Goal: a volume per atom of 30.12 Å³ ± 0.02 Å³ for CdSe (zinc blende), by varying the strain along [110] under uniaxial stress. Calculations: SevenNet-l3i5, SevenNet. Runs can be made at -3, -1.5, 0, +1.5 and +3 % only.

Start at +3 %, which gives 30.17 Å³. The current value is too high. As stretching a crystal usually gives it more volume, 0 % is the setting to try next. It gives 29.94 Å³. Bracketed by 0 % and +3 %, the target is sought at +1.5 %, which gives 30.06 Å³. Between neighbouring settings +1.5 % and +3 % the result passes 30.12 Å³ without coming within the tolerance. Best: +3 %, 30.17 Å³. Interpolated estimate: about +2.3 %.